## Matching a desired Debye temperature within crystals of three elements

A Debye temperature of 169 K, within 10 K, was sought among 12 crystals of three elements by calculating one candidate at a time with r2SCAN in the unnamed code. The volume per atom of each candidate, as known from earlier calculations, is listed in the following table.

| candidate | volume per atom (Å³) |
|---|---|
| ThK2F6 (P-62m) | 15.817 |
| ZnHgSe2 (P6_3mc) | 25.962 |
| Sc3AlN4 (Pm) | 12.580 |
| Ga2HgTe4 (I-42m) | 32.407 |
| W2P3N (Cm) | 14.551 |
| ThLuAl6 (P-6m2) | 20.011 |
| Si4Ge5Sn (I-4m2) | 22.646 |
| In6AsN5 (P31m) | 17.249 |
| AlGa2Sb3 (C222_1) | 29.055 |
| KAg2Cl3 (Immm) | 24.081 |
| CoPtF6 (R-3) | 12.257 |
| Al5Sb4As (I-4) | 28.017 |

For crystals of three elements, earlier results indicate that the Debye temperature is mostly lower where the volume per atom is larger. This was taken into account when the candidates were chosen.

First, CoPtF6 was calculated, yielding a Debye temperature of 304 K. As the value exceeded the target, ThLuAl6, whose volume per atom is larger at 20.011 Å³, was calculated next and gave 354 K. The result for ThLuAl6 moved away from the target, contrary to the rule of thumb, so the volume per atom does not alone determine the outcome. The search was continued. As the value exceeded the target, AlGa2Sb3, whose volume per atom is larger at 29.055 Å³, was calculated next and gave 278 K. A crystal with a larger volume per atom was needed after this high value, and Ga2HgTe4, at 32.407 Å³, was calculated, giving 169 K. This crystal is thus the one that was looked for, and no further candidates were calculated.